Target: a strain normal to the plane of 1.8 % (tolerance 0.2 %) for GaAs (zinc blende), to be reached by adjusting the biaxial strain in the (110) plane. Method Tersoff, code LAMMPS. Runs are possible at -2, -1, +1 and +2 % only.

Starting at +2 % gives −1.3 %. Value too low. The correction follows from the fact that a crystal that is stretched in a plane usually gets thinner across it, so +1 % is run next and gives −0.7 %.

A straight line through the last two runs reaches the target at about −3.2 %. The nearest available setting is −2 %, which gives 1.7 %. That meets the target of 1.8 %. Search complete.